The goal is a band gap of 1.35 eV, within 0.04 eV, among 8 crystals of space group I4mm that contain oxygen. We calculate candidates one by one with LDA+U in SIESTA.

Earlier calculations give the mean nearest-neighbour distance for every candidate, as the following table shows.

| candidate | mean nearest-neighbour distance (Å) |
|---|---|
| WSiO5 | 1.71 |
| TiWO5 | 1.84 |
| BaCaTiO4 | 2.10 |
| TaSbO5 | 1.89 |
| TaNbO5 | 1.89 |
| BaSrTiO4 | 2.13 |
| BaTiPbO4 | 2.15 |
| HfWO5 | 1.86 |

The choice of candidates follows earlier results for crystals of space group I4mm that contain oxygen, in which those with a larger mean nearest-neighbour distance mostly show a larger band gap.

We start with TiWO5, which gives 0.74 eV. We need a higher result, so we take BaCaTiO4, with a larger mean nearest-neighbour distance of 2.10 Å. The calculation gives 2.09 eV. We need a lower result, so we take HfWO5, with a smaller mean nearest-neighbour distance of 1.86 Å. The calculation gives 1.32 eV. This crystal meets the target of 1.35 eV, so the search ends after three runs.